**Selecting from films with (10-10) faces by work function**

This example searches 15 films with (10-10) faces for a work function of 5.16 eV, within 0.08 eV. Using CP2K with LDA, we calculate the candidates one by one. We begin with what is already known. Earlier calculations provide the mean nearest-neighbour distance for every candidate, and these values are collected here.

```
candidate,crystal structure,film,mean nearest-neighbour distance (Å)
Ni3Sn(10-10),P6_3/mmc,9.1 Å,2.44
Zr(10-10),hcp,11.0 Å,3.07
Zn(10-10),–,"12 Å, Zn at the surface",2.61
Na3Bi(10-10),P6_3/mmc,14.0 Å,2.99
NiTe2(10-10),CdI2 type,10.0 Å,2.50
Y(10-10),hcp,9.3 Å,3.37
NiCuSb2(10-10),P-3m1,7.0 Å,2.48
NiTe(10-10),–,"14 Å, Te at the surface",2.57
VMoN2(10-10),P-3m1,4.8 Å,2.00
SiC(10-10),NiAs type,4.9 Å,1.94
Zn3Ga2(10-10),–,"12 Å, Ga at the surface",2.60
NiSb(10-10),NiAs type,6.8 Å,2.48
La(10-10),–,"10 Å, La at the surface",3.47
CdNiGeSn(10-10),–,"7 Å, Ge at the surface",2.47
CdCN2(10-10),R-3m,4.1 Å,1.47
```

The choice is guided by earlier results for films with (10-10) faces. In these, a larger mean nearest-neighbour distance mostly comes with a smaller work function. We begin with NiTe2(10-10). Its work function comes out as 4.89 eV. That is too low, so the next candidate should have a smaller mean nearest-neighbour distance: Ni3Sn(10-10), at 2.44 Å. It gives 4.65 eV. The result for Ni3Sn(10-10) moved away from the target, against the rule of thumb. So the mean nearest-neighbour distance is not all that counts. The search continues. As the value falls short of the target, a crystal with a smaller mean nearest-neighbour distance is chosen next. This is VMoN2(10-10), at 2.00 Å, and the result is 5.13 eV. Since the result lies within the tolerance of the target, this is the crystal we were searching for.